In this exercise I search 9 films with (11-20) faces for an ionisation energy of 5.757 eV, within 0.040 eV, calculating one candidate at a time with HSE06@PBE in GPAW. I took crystal structures that had already been relaxed with r2SCAN.

Before starting, I list the band gap of the candidates, which earlier calculations have already provided.

\begin{tabular}{lrrr}
\hline
candidate & crystal structure & film & band gap (eV) \\
\hline
ZnBeCdSe3(11-20) & P3m1 & 7.9 Å & 2.9 \\
Li2S(11-20) & P6\_3/mmc & 5.8 Å & 3.9 \\
LiBC(11-20) & P6\_3/mmc & 4.1 Å & 0.9 \\
AlGa2AsP2(11-20) & P3m1 & 5.9 Å & 1.1 \\
AlBPN(11-20) & P3m1 & 9.5 Å & 2.4 \\
GaBN2(11-20) & P3m1 & 5.7 Å & 3.1 \\
InP(11-20) & wurtzite & 8.3 Å & 2.1 \\
Ca3SeS2(11-20) & P-6m2 & 4.0 Å & 3.7 \\
CsAsF6(11-20) & R-3 & 11.1 Å & 8.2 \\
\hline
\end{tabular}

To pick candidates, I rely on what earlier results show for films with (11-20) faces: those with a larger band gap mostly have a higher ionisation energy.

For GaBN2(11-20), the first candidate, I get an ionisation energy of 6.000 eV.

This is too high, so I take a crystal with a smaller band gap next: ZnBeCdSe3(11-20), whose band gap is 2.9 eV. It gives 6.393 eV.

The rule of thumb fails for ZnBeCdSe3(11-20), whose result moved away from the target. Clearly band gap does not decide everything. I continue. Since the value is too high, I move to InP(11-20), whose band gap is smaller at 2.1 eV. The result is 5.768 eV.

This is the crystal I was after, which ends the search.